A crystal with an effective electron mass of 0.11 mₑ, within 0.02 mₑ, is sought among 12 crystals of two elements. One candidate at a time is calculated with r2SCAN+D4 in VASP 6.6.1. Previous calculations give the band gap of all candidates. They are shown in the following table.

```
candidate     structure  band gap (eV)
Rb2Te      antifluorite           2.31
Si3N4             I-43d           4.75
NaF           rock salt           7.44
SiO2             P3_221           6.66
Bi2Se3             R-3m           0.66
TeBr2            rutile           1.00
GaSb           wurtzite           0.43
BiBr               C2/m           0.87
Sb2O3             Fd-3m           3.43
GaN         zinc blende           2.19
BSb         zinc blende           0.85
Bi2O3             Fd-3m           2.84
```

We rely on a trend found in earlier results for crystals of two elements. A larger band gap there mostly comes with a larger effective electron mass. This trend informs which candidate to try.

1. Starting with Bi2O3, the result is 0.54 mₑ.
2. Since the value is too high, GaSb is taken next for its smaller band gap of 0.43 eV. The result is 0.12 mₑ.

The result agrees with the target of 0.11 mₑ within the tolerance. This crystal is the one looked for.